Among 11 crystals that contain zirconium, one with a Young's modulus of 187.49 GPa, within 6.00 GPa, was sought. Each candidate was calculated in turn with SevenNet-0+D3(BJ) in SevenNet. The table below lists the formation energy of the candidates, taken from earlier calculations.

| candidate | formation energy (eV/atom) |
|---|---|
| Sr2ZrTiO6 (Amm2) | -3.275 |
| BaSrZrTiO6 (F-43m) | -3.285 |
| Zr2HfSiO8 (Immm) | -3.180 |
| ZrHf2TiS8 (P2/m) | -1.584 |
| KLaZr2O6 (P4/mmm) | -3.243 |
| Zr3PbO8 (Cmmm) | -2.749 |
| ZrHf2SnS8 (I-42m) | -1.297 |
| Ba4Zr2HfPbO12 (I4/mmm) | -3.013 |
| Ba3Zr2HfO9 (P4/mmm) | -3.407 |
| ZrHfGe2O8 (C222) | -2.506 |
| Zr3HfO8 (C2/c) | -3.458 |

Earlier results for crystals that contain zirconium showed that those with a higher formation energy mostly had a lower Young's modulus. This guided the choice of candidates.

1. The first calculation, for BaSrZrTiO6, gave a Young's modulus of 223.74 GPa.
2. This was too high, so a crystal with a higher formation energy came next: Ba4Zr2HfPbO12, with a formation energy of -3.013 eV/atom. It gave 209.21 GPa.
3. A straight line through the last two results put the target at a formation energy of about -2.606 eV/atom. Of the crystals left, ZrHfGe2O8 came nearest (-2.506 eV/atom), and it gave 137.25 GPa.
4. From the last two results, a straight line pointed to a formation energy of about -2.860 eV/atom. The remaining crystal closest to this was Zr3PbO8, with -2.749 eV/atom. Its result was 183.86 GPa.

The search ended here, since this crystal was the one being looked for.